The maximum atomic spin moment of films with (100) faces: selecting a candidate with a desired value

The search covers 11 films with (100) faces, of which one with a maximum atomic spin moment of 3.34 μB, to within 0.06 μB, is required. Each candidate is calculated individually with PBE in GPAW.

The mean nearest-neighbour distance of each candidate is known from earlier calculations and is listed below.

| candidate | crystal structure | film | mean nearest-neighbour distance (Å) |
|---|---|---|---|
| LiFeAs(100) | P4/nmm | 3.8 Å | 2.44 |
| Mn2FeGe(100) | Ama2 | 4.2 Å | 2.50 |
| Mn2Al5(100) | P4/mbm | 4.4 Å | 2.55 |
| NbVO4(100) | Imm2 | 8.0 Å | 1.85 |
| MnGaGe(100) | P4/nmm | 9.9 Å | 2.50 |
| AlCo(100) | – | 8 Å, Al at the surface | 2.44 |
| MgMnGe(100) | P4/nmm | 5.8 Å | 2.56 |
| Mn3AsP2(100) | – | 8 Å, As at the surface | 2.35 |
| Fe2SiGe(100) | P2_1 | 4.6 Å | 2.35 |
| CoCu(100) | C2/m | 16.5 Å | 2.45 |
| MnGeSn(100) | P4/nmm | 4.3 Å | 2.65 |

Earlier results for films with (100) faces show that those with a larger mean nearest-neighbour distance mostly have a larger maximum atomic spin moment, and this guides the choice of candidates.

MnGaGe(100) is calculated first and gives 2.66 μB. Since the value falls short of the target, the next candidate should have a larger mean nearest-neighbour distance. The choice falls on MnGeSn(100) (2.65 Å), which gives 3.38 μB. This identifies the crystal sought, and the search concludes after two runs.